### The bulk modulus of crystals of four elements: a screening for a target value

Among 14 crystals of four elements, the aim is to find one with a bulk modulus of 244.9 GPa, within 6.0 GPa. The bulk modulus is calculated with MACE-MPA-0 in MACE, one candidate at a time.

Earlier calculations give the volume per atom of each candidate. The values are listed below.

| candidate | volume per atom (Å³) |
|---|---|
| Al2CdSO3 (R-3m) | 12.5 |
| MnCoSiGe (P2_1) | 11.9 |
| PaBa2YO6 (Fm-3m) | 17.5 |
| Zr2HfNbO8 (P2/m) | 11.1 |
| ScAlCu2O4 (P-6m2) | 11.7 |
| AlGaW4C2 (P-6m2) | 13.2 |
| EuZn2AsP (P3m1) | 20.9 |
| Y2GaInO6 (P-6m2) | 13.7 |
| HfGeSn2O8 (Cmm2) | 11.8 |
| MgZn4CdO6 (R3) | 13.0 |
| KHf2BiO6 (Amm2) | 14.5 |
| DyTlTeSe (R3m) | 32.5 |
| GaAu2BiO4 (P-3m1) | 15.5 |
| ZrCrAgS4 (Imma) | 20.8 |

Earlier results for crystals of four elements show that the volume per atom and the bulk modulus mostly move in opposite directions. This trend guides the choice of candidates.

First, GaAu2BiO4 is examined. Its bulk modulus is 96.7 GPa.

The result is below the target. Moving to a smaller volume per atom leads to Zr2HfNbO8, whose volume per atom is 11.1 Å³. The calculation gives 248.5 GPa.

This crystal meets the target of 244.9 GPa within the tolerance. Two runs were needed in total.